The task is to find the strain along [100] under uniaxial stress at which the band gap of AlGaO3 (Cm) reaches 5.529 eV, within 0.005 eV. This is answered by calculations with GLLB-SC in GPAW. All calculations use crystal structures that had previously been relaxed with PBE. Only the settings 0, +1.5, +3 and +4.5 % are available for the runs.

The first run, at 0 %, gives 5.560 eV. The first run, at the extreme setting, gave a value that was too high, which leaves only one direction open. The run at +1.5 % comes next and yields 5.527 eV. This result is acceptable within the tolerance, which ends the search. If interpolated between the runs, the setting for exactly 5.529 eV is about +1.41 %.